**Volume per atom of AlGa3O6 (Cm) as a function of pressure**

At which pressure does AlGa3O6 (Cm) have a volume per atom of 10.576 Å³, within 0.030 Å³? To be answered by SevenNet-l3i5 calculations in SevenNet 0.13.0. Runs are available only at 0, 3, 6, 9 and 12 GPa.

First run at 3 GPa gives 10.375 Å³.

The result is too low, and pressure lowers the volume per atom. That points to 0 GPa, which was run next and gives 10.563 Å³. This is within the tolerance around the target of 10.576 Å³, so the search ends here after two runs.